Task: search 13 crystals of space group P3m1 that contain selenium for a mean nearest-neighbour distance of 2.6981 Å within 0.0100 Å, running LDA in SIESTA for one candidate at a time.

For each candidate, the mean atomic mass is given:

| candidate | mean atomic mass (u) |
|---|---|
| Nb2Mo2Se7S | 80 |
| W4TeSe5S2 | 110 |
| W4Te7Se | 142 |
| Mg4Te2SeS | 58 |
| Ti2Se3S | 61 |
| Cd4Pb2Te3Se3 | 124 |
| Bi8TeSe3 | 170 |
| HfPtSnSe6 | 107 |
| W2Mo2Se5S3 | 88 |
| Li4Ga4Se5S3 | 50 |
| MgZnSe2 | 62 |
| Ga4In4Se5S3 | 77 |
| Re2TeSe3 | 123 |

Earlier results for crystals of space group P3m1 that contain selenium show that a higher mean atomic mass mostly goes with a larger mean nearest-neighbour distance. This guides the choice. The search begins with Li4Ga4Se5S3, giving 2.4380 Å. To bring the value up, we choose a higher mean atomic mass. W4TeSe5S2 has 110 u and gives 2.5187 Å. Too low, so the next pick has a higher mean atomic mass: W4Te7Se, 142 u, giving 2.6925 Å. This is the one looked for. It agrees with 2.6981 Å within the tolerance.